The target is a phonon-limited resistivity at 300 K of 7.2 μΩ cm ± 0.6 μΩ cm. Among 12 crystals of space group P4/nmm, candidates are calculated one by one using PBEsol (unnamed code). Earlier calculations give the Fermi velocity of each candidate:

| candidate | mean Fermi velocity (×10⁵ m/s) |
|---|---|
| TiCd | 3.6 |
| NiRu | 3.5 |
| TaRe | 3.9 |
| PtRu | 5.4 |
| IrRu | 6.5 |
| PtRh | 3.5 |
| ZrAu | 4.9 |
| WMo | 5.3 |
| RhRu | 5.5 |
| PdRu | 4.6 |
| ZrCu | 5.0 |
| TiS | 3.5 |

Candidates are ordered using a trend found earlier for crystals of space group P4/nmm, in which a higher Fermi velocity mostly goes with a lower phonon-limited resistivity at 300 K.

The first candidate, RhRu, gives a phonon-limited resistivity at 300 K of 8.0 μΩ cm.

Since the result is too high, the next candidate has a higher Fermi velocity. IrRu, with 6.5 ×10⁵ m/s, gives 7.3 μΩ cm.

The crystal therefore matches the target of 7.2 μΩ cm within tolerance, after two runs.